The aim is to find the share of Hf replaced by Ti that brings the lattice parameter a of Hf (hcp) to 3.0313 Å, within 0.0100 Å. We answer this with PET-OMat-S in UPET. The available settings are limited to 0, 25, 50, 75 and 100 %.

At 0 %, the first calculation yields 3.1998 Å. Because the first run already sits at the end of the available range and its result is too high, the search continues on the one remaining side with 25 %, which yields 3.1539 Å. From a straight line through the two most recent runs, the target lies at roughly 92 %. At 100 %, the closest available setting, we find 2.9314 Å. A straight line through the last two runs reaches the target at about 66 %. The nearest available setting is 75 %, which gives 3.0252 Å. The result meets the target of 3.0313 Å within the tolerance, so the search stops after four runs.